## Choosing from crystals of space group R3m on the basis of density

Which of 10 crystals of space group R3m has a density of 5.386 g/cm³, within 0.070 g/cm³? The density is calculated for one candidate at a time with PET-OMat-S in UPET 0.3.1.

The known mean atomic masses of the candidates are as follows.

```
candidate,mean atomic mass (u)
MgBe3HgS5,41.22
Ga3InBSb5,94.36
Al2Ga2AsP3,45.16
Fe3PO7,28.23
Al4Ga3As2N5,38.36
Li4In2CoAg,53.03
LiSbTe2,95.97
BSbP2,48.63
Co2Ni2Pt,86.07
Zn8TeSe7,75.21
```

Earlier results for crystals of space group R3m show that those with a higher mean atomic mass mostly have a higher density. This guides the choice of candidate.

For Al4Ga3As2N5, the first candidate, the density comes out at 4.528 g/cm³. With the result below the target, BSbP2 follows, having a mean atomic mass of 48.63 u, which is higher. Its result is 4.109 g/cm³. The result for BSbP2 moved away from the target, against the rule of thumb, so the mean atomic mass evidently does not decide the matter alone. With the result below the target, Li4In2CoAg follows, having a mean atomic mass of 53.03 u, which is higher. Its result is 5.396 g/cm³. The result falls within the tolerance of the target, so this is the crystal being sought.